Among 9 crystals that contain iodine I want to find one with a formation energy of −0.598 eV/atom, within 0.050 eV/atom. The formation energy is computed with r2SCAN+D3(BJ) in the unnamed plane-wave code for one candidate after another.

For each candidate the mean nearest-neighbour distance is already available from earlier calculations. I list them here.

| candidate | mean nearest-neighbour distance (Å) |
|---|---|
| Cs2AuPI6 (P4/mmm) | 3.05 |
| Na6CdI8 (Fm-3m) | 3.11 |
| Bi2IBr (C2/m) | 3.00 |
| SrCaSbI (P4/mmm) | 3.18 |
| ThTe2I2 (C2/m) | 2.99 |
| ZnH10C10I4N2 (P2_1/c) | 1.37 |
| BiSbS2I2 (Pmn2_1) | 2.75 |
| SbTeI (P3m1) | 3.05 |
| LiAsI4 (C2/m) | 2.88 |

Within crystals that contain iodine, earlier results point to a trend: the mean nearest-neighbour distance and the formation energy mostly move in opposite directions. I choose the next candidate with this in mind.

To begin, I calculate SrCaSbI and obtain a formation energy of −1.535 eV/atom.

Since the value lies below the target, I choose a crystal with a smaller mean nearest-neighbour distance. This is BiSbS2I2 (2.75 Å), which gives −0.601 eV/atom.

That meets the target −0.598 eV/atom within the tolerance, so the search ends with this crystal.